Calculations with PBEsol, performed in VASP, are used to determine the biaxial strain in the (11-20) plane at which AlGaO3 (R32) attains a band gap of 4.214 eV, to within 0.020 eV. The set of settings at which calculations were possible is limited to -3.6, -2.4, -1.2 and 0 %.

A first run is made at 0 %, giving 3.966 eV. A value that is too low at an extreme setting leaves only one direction open. Accordingly, −2.4 % was examined next, and it gave 4.227 eV.

The search is thus complete after two runs: −2.4 % gives 4.227 eV, which is within the tolerance. An interpolation between the runs places the exact value of 4.214 eV at approximately −2.28 %.